The aim is to find the pressure at which Al2PBr (R-3m) has a volume per atom of 19.981 Å³, to within 0.040 Å³. Calculations use PBE in VASP 6.6.1. Calculations can be done at 0, 0.5, 1, 1.5 and 2 GPa only, which sets the resolution of the answer.

The search begins at 1.5 GPa, which gives 20.138 Å³. The current result is too high, and pressure lowers the volume per atom. The search accordingly continues with 2 GPa and obtains 19.956 Å³. That meets the target of 19.981 Å³ within the tolerance. The search ends after two runs.